A search among crystals of four elements for a given band gap

We search 8 crystals of four elements for a band gap of 0.533 eV. The tolerance is 0.020 eV. Candidates are calculated one after the other with vdW-DF-cx in Quantum ESPRESSO. All geometries had been optimized with PBE before this work. For each candidate, the known mean atomic mass is given below.

```
candidate      structure  mean atomic mass (u)
GaInSbAs            Pmm2                  95.3
Al2In3Sb2As3         R3m                  86.7
AlGaSb2N4             Pm                  49.5
GaCuAsCl      I2_12_12_1                  60.9
Ag3Au2PdSn2           Pm                 132.7
AlInB2N4             R3m                  27.4
Zn6Te3SeS2          P31m                  76.5
BaHfInSi2           Cmmm                  97.4
```

This trend holds for crystals of four elements in earlier results: a higher mean atomic mass mostly means a smaller band gap. It guides the next choice.

The first candidate is Al2In3Sb2As3. Its band gap comes out at 0.000 eV. Since this is too low, a crystal with a lower mean atomic mass is taken next: AlInB2N4, with a mean atomic mass of 27.4 u, which gives 0.768 eV. A straight line gives about 45.5 u for the mean atomic mass. Among the remaining crystals, AlGaSb2N4 (49.5 u) is nearest. The result is 0.522 eV. It meets the target within the tolerance. The search ends after three runs.